We seek the pressure for which the calculated density of PbTe (CsCl type) equals 9.0 g/cm³ within 0.1 g/cm³. All runs use PET-MAD-S 1.6 in UPET 0.3.1. The admissible settings are 0, 1.5, 3 and 4.5 GPa, and no values between them are computed.

At 0 GPa, the starting point, the result is 8.7 g/cm³.

The current value is too low, and pressure raises the density. Accordingly, 3 GPa is chosen next. It gives 9.4 g/cm³.

From a linear estimate based on the last two runs, the target should be reached at roughly 1.3 GPa. The nearest available setting is 1.5 GPa, so the next run is made there. It gives 9.0 g/cm³.

The result lies within the tolerance of the target value, and the search stops after three runs.